We searched for the biaxial strain in the (001) plane that gave KTaO3 (cubic perovskite) an in-plane stress of 4.77 GPa, within 0.90 GPa. The calculations used PBE in CP2K. The answer had to come from runs at -2, -1, +1 and +2 %. Those were the only settings allowed.

At -2 %, the first run gave -10.51 GPa. More stretching needs more tensile stress. The value so far was too low, so this fixed the side to search. We ran -1 % and obtained -4.96 GPa. A straight line through the last two runs reached the target at about +0.8 %. The nearest available setting was +1 %. It gave 4.41 GPa. The target was 4.77 GPa, and this result fell within the tolerance. The search ended.